# Finding the biaxial strain in the (11-20) plane that gives CaIn2 (P6_3/mmc) a chosen volume per atom

The biaxial strain in the (11-20) plane is varied until the volume per atom of CaIn2 (P6_3/mmc) comes to 27.797 Å³, within 0.080 Å³. The runs use PBEsol in VASP 6.6.1. The search is limited to the settings 0, +1.5, +3 and +4.5 %, since runs are possible there and nowhere else.

A first run at +1.5 % gives 26.744 Å³. So far the result is too low. It is known that stretching a crystal usually gives it more volume. This points to +3 % as the next setting, which gives 27.287 Å³. Drawing a straight line through the last two results puts the target near +4.4 %. The next run is at +4.5 %, the nearest setting available, and gives 27.845 Å³. This is within the tolerance, and the search ends after three runs.